Finding the strain along [100] under uniaxial stress that gives V2O5 (P2_1/m) a set volume per atom

Unnamed-code calculations with HSE06+D3(BJ) guide the search. The target is a volume per atom of 11.056 Å³ for V2O5 (P2_1/m), within 0.010 Å³. We vary the strain along [100] under uniaxial stress. The runs exist for -1.2, 0, +1.2 and +2.4 %, and for no other settings.

Run one uses 0 % and yields 11.126 Å³. Here stretching a crystal usually gives it more volume. Our result is too high, so -1.2 % is the sensible next step. It yields 11.062 Å³. That is close enough to 11.056 Å³, and we stop here after two runs.